Here the search runs over crystals, not settings: 9 crystals that contain lead, each calculated in turn with LDA in CP2K, until one has a Debye temperature of 281 K within 5 K. Here are the candidates with their known mean atomic mass:

| candidate | structure | mean atomic mass (u) |
|---|---|---|
| Zn2GePbP4 | I-4 | 67 |
| SiGe2Pb | Pmm2 | 95 |
| Sn3PbS4 | Pm-3m | 86 |
| Pb3SeS2 | I4/mmm | 127 |
| PbTiO3 | P4mm | 61 |
| ZnPbP2 | I-42d | 84 |
| CdPbSeS | R3m | 108 |
| Ca6PbBiN2 | Fm-3m | 68 |
| SnPb3Se4 | Cmmm | 132 |

We can use a trend from earlier results: in crystals that contain lead, a higher mean atomic mass usually comes with a lower Debye temperature.

Starting with ZnPbP2, we get a Debye temperature of 298 K.

Since the value is too high, the next candidate has a higher mean atomic mass: SiGe2Pb with 95 u, giving 284 K.

So this is the crystal we wanted, found after two runs.